The question was which of 12 crystals that contain oxygen had a band gap of 2.609 eV, within 0.200 eV. The band gap was calculated for one candidate at a time with r2SCAN+SOC in the unnamed code.

The following table gives the known mean atomic mass of each candidate.

```
candidate                  mean atomic mass (u)
NiPdO2 (R-3m)                             49.28
SrTaO3 (cubic perovskite)                 63.31
LaHO (Fddd)                               51.97
ZrO2 (I4/m)                               41.07
ZrO2 (P4_2/nmc)                           41.07
Li7NbO6 (R3)                              16.96
CaTi2PbO6 (P4mm)                          43.90
Zr4O (Pm-3m)                              76.18
SrBi2O6 (P-31m)                           66.84
BaMoO4 (I4_1/a)                           49.55
YB3O6 (Ibam)                              21.73
Sr2Ti2Sb2OF2 (I4/mmm)                     63.17
```

For crystals that contain oxygen, earlier results indicated that the band gap was mostly smaller where the mean atomic mass was higher. This rule guided the search.

1. The first candidate was Sr2Ti2Sb2OF2, whose band gap came out as 0.000 eV.
2. A candidate with a lower mean atomic mass was needed because the result was too low. ZrO2 (I4/m), with 41.07 u, gave 4.363 eV.
3. Drawing a straight line through the previous two results pointed to a mean atomic mass of about 49.95 u. Among those left, BaMoO4 (49.55 u) was closest. Its result was 4.498 eV.
4. BaMoO4 went against the expected trend, moving away from the target, which showed that more than the mean atomic mass mattered. To bring the value down, LaHO was calculated next, its mean atomic mass being 51.97 u and thus higher. The result was 2.656 eV.

As this crystal met the target of 2.609 eV, it was taken as the result of the search.